Using r2SCAN in VASP 6.6.1, we searched among 11 crystals that contain gallium for one whose effective electron mass is 0.23 mₑ, allowing a deviation of 0.01 mₑ, and calculated the candidates one by one.

As a starting point, the band gap of each candidate, obtained in earlier calculations, is given in the table below.

| candidate | structure | band gap (eV) |
|---|---|---|
| Al5GaN6 | P4/mmm | 3.4 |
| Ga4InSb4P | I-4 | 0.5 |
| GaInCdS4 | Ama2 | 1.7 |
| AgGaS2 | I-42d | 1.5 |
| Al3GaIn2Sb5As | Cm | 0.6 |
| GaInHgTe4 | I-4 | 0.8 |
| AlGa2SbAs2 | I-4m2 | 0.7 |
| GaInP2 | Pmn2_1 | 1.5 |
| Y2AlGa3N6 | Cm | 2.1 |
| AlGa4As5 | Imm2 | 1.2 |
| ScGaIn4N6 | Cm | 1.3 |

The selection was guided by the trend seen earlier for crystals that contain gallium, in which a larger band gap mostly comes with a larger effective electron mass.

1. The search opened with Ga4InSb4P, which gave 0.03 mₑ.
2. That was lower than wanted, so the search continued with GaInCdS4, which has a larger band gap at 1.7 eV. Its result was 0.23 mₑ.

With this result the sought crystal had been found, and no further candidates were examined.